Calculations with PBE in CP2K are used to find out at which share of Sc replaced by Sb the lattice parameter c of Sc2GeTe2Se2 (I-4m2) equals 11.724 Å, within 0.030 Å. Only the following settings are available for runs: 0, 25, 50, 75 and 100 %.

A first calculation at 75 % yields 11.995 Å. The first value lies above the target. To learn which way to move, we add a run at 25 %, giving 11.807 Å.

A straight line through the last two runs reaches the target at about 3 %. The nearest available setting is 0 %, which gives 11.633 Å. We are left with two neighbouring settings, 0 % and 25 %, whose results bracket the target of 11.724 Å without either falling within the tolerance. The closer result belongs to 25 %: 11.807 Å. A straight line through both results meets the target at about 13 %.